The task is to find the share of Ga replaced by In for which the band gap of Ga2O3 (R-3c) equals 2.1 eV, allowing 0.1 eV. Runs are done with LDA in SIESTA. Structures were relaxed beforehand with PBEsol. Only 0, 25, 50, 75 and 100 % can be run, and nothing else is available.

Run 1, at 0 %, gives 2.6 eV.

An end setting was used first and its value is too high. Only one side is left to search, and 25 % comes next, with 2.1 eV.

This is close enough to 2.1 eV, so the search ends here, after two runs.